## Which pressure brings the band gap of AlGaAu2S4 (I-4) to a set value

For AlGaAu2S4 (I-4), the band gap is to be brought to 0.39 eV, within 0.01 eV, by choosing the pressure. Calculations with PBE in GPAW at different settings settle the question. Calculations are available only at 0, 1.5, 3, 4.5 and 6 GPa, so the answer has to be chosen from among these settings.

Starting at 6 GPa, the result is 0.58 eV. We started at one end of the available settings, and the value there is too high. Only the settings on the opposite side can help, so the next run uses 3 GPa and yields 0.46 eV. Taking the last two runs as points on a straight line puts the target at roughly 1.2 GPa. Running at 1.5 GPa, as near to that as the settings allow, gives 0.39 eV. The result agrees with 0.39 eV to within the tolerance, and no further runs are needed.